At what biaxial strain in the (110) plane does the volume per atom of CaTl2Si2 (P4mm) come to 28.14 Å³, within 0.04 Å³? This is settled by calculations with VASP using PBEsol. Only the settings -1, -0.5, 0, +0.5 and +1 % are accessible to the calculations, which restricts the comparison to these points.

The search begins at +0.5 %, where the result is 28.73 Å³. The result so far was too high, and since stretching a crystal usually gives it more volume, the next run used 0 %, which gave 28.53 Å³. On a linear estimate the target lies at about -0.98 %, and at -1 %, the nearest setting available, one obtains 28.14 Å³. Since this meets the target of 28.14 Å³ within the tolerance, the search ended here, having required three runs in all.

For reference, the table below lists every run discussed so far, arranged in the sequence in which it was performed.

\begin{tabular}{lr}
\hline
strain (\%) & volume per atom (Å³) \\
\hline
0.5 & 28.73 \\
0 & 28.53 \\
-1 & 28.14 \\
\hline
\end{tabular}